Target: a density of 9.54 g/cm³ for Ti2TaNbCo8 (R3m), with a tolerance of 0.01 g/cm³. We vary the strain along [11-20] under uniaxial stress and calculate each case with PBEsol in VASP. Only 0, +1.5, +3 and +4.5 % are possible settings for a run here.

Run one, at +1.5 %: 9.68 g/cm³.
We are too high at the moment. We know that stretching a crystal usually lowers its density. That points to +3 %, which gives 9.61 g/cm³.
A linear estimate through the last two runs points to about +4.5 %. We run the nearest setting, +4.5 %, and obtain 9.54 g/cm³.
That is within the tolerance, so the search stops here.